Question: which biaxial strain in the (001) plane brings the density of Ti2CuS4 (spinel) to 3.806 g/cm³, within 0.006 g/cm³? We use MACE-MPA-0 calculations in MACE to find out. Pick the setting from this list: -2, -1, 0, +1 and +2 %. Other values cannot be run.

Run 1 is at 0 %. We get 3.775 g/cm³. So far the result is too low. We use a known fact here: stretching a crystal usually lowers its density. This points to -1 %, which gives 3.807 g/cm³. We are close enough to 3.806 g/cm³ now, so we stop. In total we made two runs.